Which of the crystals of three elements has the density we want

We have 12 crystals of three elements and want one whose density is 6.27 g/cm³, give or take 0.10 g/cm³. We calculate the density for one candidate after another with PET-OMat-S in UPET.

The table gives the mean atomic mass of each candidate, which we know from the start:

\begin{tabular}{lrr}
\hline
candidate & structure & mean atomic mass (u) \\
\hline
VCo2Ge & Heusler & 60 \\
FeCoPd2 & Heusler & 82 \\
Zn4Ni3Ag & Cmmm & 68 \\
Mn2AlO4 & I4\_1/amd & 29 \\
V2SiGe & Pmmm & 51 \\
AlCoAg2 & R-3m & 75 \\
GaB3As4 & P-43m & 50 \\
WMoO6 & P4mm & 47 \\
Fe2CoCu & Cmcm & 59 \\
GaCd6Bi & R-3m & 119 \\
Zr4AlN3 & P6\_3/mmc & 54 \\
Y3InN4 & Pm-3m & 55 \\
\hline
\end{tabular}

Among crystals of three elements, a higher mean atomic mass mostly goes with a higher density, judging by earlier results. That guides our choice here.

We begin with FeCoPd2 and get 9.88 g/cm³. That lands too high. We choose Mn2AlO4, which has a lower mean atomic mass of 29 u, and get 4.37 g/cm³. A straight line through the last two results aims at a mean atomic mass near 47 u. So we run WMoO6, whose mean atomic mass of 47 u is the closest left, and get 5.45 g/cm³. Fitting a straight line to the last two results, we land at a mean atomic mass of roughly 61 u. Among those left, VCo2Ge is closest with 60 u, and it gives 8.35 g/cm³. If we draw a straight line through the last two points, the target sits near a mean atomic mass of 51 u. The closest remaining candidate is V2SiGe, at 51 u, and it gives 6.12 g/cm³. Too low. We move to a higher mean atomic mass and take Y3InN4, whose mean atomic mass is 55 u. It gives 6.29 g/cm³. Y3InN4 gives 6.29 g/cm³, which meets the target of 6.27 g/cm³ after six runs.